At which biaxial strain in the (001) plane does the density of ScGaIn2N4 (Cmmm) reach 6.92 g/cm³, give or take 0.01 g/cm³? Calculations with PBE in VASP can answer that. Runs are possible at -1.2, 0, +1.2 and +2.4 %, and at no other settings.

The search opens at +2.4 %, with a result of 6.73 g/cm³. The value so far is too low. Since stretching a crystal usually lowers its density, the next setting to try is 0 %, which gives 6.92 g/cm³. This meets the target of 6.92 g/cm³ within the tolerance, so no further runs are needed. In all, the search took two runs.